Finding the biaxial strain in the (001) plane that gives ScAlN2 (P-4m2) a chosen band gap

This section determines the biaxial strain in the (001) plane that brings the band gap of ScAlN2 (P-4m2) to 4.23 eV within 0.01 eV. The calculations use PBE0 in VASP. A relaxation with PBEsol precedes these calculations and fixes the crystal structures. The calculations cover only the settings -2.4, -1.6, -0.8 and 0 %.

We begin at 0 % and obtain 4.14 eV. With the first run at the outermost setting and its value too low, all remaining settings lie on a single side. The calculation therefore continues with −1.6 %, which yields 4.20 eV. A straight line through the two latest runs meets the target near −2.40 %. The closest setting on offer is −2.4 %. It returns 4.23 eV. The result is close enough to the target of 4.23 eV, so no further run is needed.